**Worked example: the biaxial strain in the (001) plane at which Fe3PdN (Pm-3m) reaches a given density**

The task is to find the biaxial strain in the (001) plane at which Fe3PdN (Pm-3m) has a density of 8.574 g/cm³, within 0.020 g/cm³. Each trial is a PBE calculation in VASP. The calculations can be carried out only at the following settings: -2.4, -1.2, 0, +1.2 and +2.4 %.

At 0 % the calculation gives 8.326 g/cm³.

Our value is too low at this stage. Since stretching a crystal usually lowers its density, the next setting to try is -1.2 %, and it gives 8.447 g/cm³.

Drawing a straight line through the two most recent results, we expect the target near -2.5 %. We therefore run at -2.4 %, the closest setting to hand, and obtain 8.566 g/cm³.

This lies within the tolerance, so we are finished after three runs.